# Tuning the shortest interatomic distance of HfN (rock salt) by pressure

We seek the pressure for which the shortest interatomic distance of HfN (rock salt) equals 2.201 Å within 0.003 Å. The calculations are done with PBEsol using the unnamed code. Only the settings -2, -1, 0, 0.9, 2.1, 4.5, 9, 15, 22.5 and 30 GPa were available for the runs.

At 0 GPa, the calculation yields 2.251 Å.

The result so far is too high. It is known that pressure usually brings the atoms closer together. The next run therefore uses 2.1 GPa. It gives 2.245 Å.

Fitting a straight line to the last two runs points to about 17.50 GPa. We take 15 GPa as the nearest option. The result is 2.215 Å.

By a linear estimate, the target lies at roughly 21.02 GPa. The run is made at 22.5 GPa, the nearest available setting. It returns 2.200 Å.

This value meets the target of 2.201 Å within the tolerance. The search is complete.

The following table repeats each run from the text above in sequence.

| pressure (GPa) | shortest distance (Å) |
|---|---|
| 0 | 2.251 |
| 2.1 | 2.245 |
| 15 | 2.215 |
| 22.5 | 2.200 |